Crystals of two elements: identification of a crystal with a target minimum direct gap

The task is to find which of 12 crystals of two elements has a minimum direct gap of 3.57 eV, within 0.10 eV. The minimum direct gap is calculated for one candidate at a time with PBE in CP2K. The crystal structures had been relaxed with LDA before these calculations.

For all candidates the mean atomic mass is available in advance:

| candidate | structure | mean atomic mass (u) |
|---|---|---|
| SiO2 | P3_121 | 20.0 |
| SnO2 | P3_121 | 50.2 |
| TiO2 | P3_121 | 26.6 |
| TiO2 | I4_1/amd | 26.6 |
| Nb2O5 | I4/mmm | 38.0 |
| GeO2 | P3_121 | 34.9 |
| PdAs2 | C2/c | 85.4 |
| K2Se | antifluorite | 52.4 |
| ZnSe | zinc blende | 72.2 |
| GaSb | zinc blende | 95.7 |
| TiO2 | P4_2/nmc | 26.6 |
| SiGe | P3m1 | 50.4 |

Among crystals of two elements, a higher mean atomic mass has mostly been found together with a smaller minimum direct gap in earlier results. This trend is used to select candidates.

1. ZnSe is calculated first and gives 1.50 eV.
2. Too low. Moving to a lower mean atomic mass, the next run is Nb2O5 (mean atomic mass 38.0 u), with a result of 1.09 eV.
3. Contrary to expectation, Nb2O5 lies further from the target. Factors other than the mean atomic mass evidently matter, and the search goes on. Since the value is below the target, SiO2 is chosen next for its lower mean atomic mass of 20.0 u. It yields 6.25 eV.
4. Too high. Moving to a higher mean atomic mass, the next run is GeO2 (mean atomic mass 34.9 u), with a result of 3.66 eV.

The result matches the target, which identifies this crystal as the one sought and ends the search.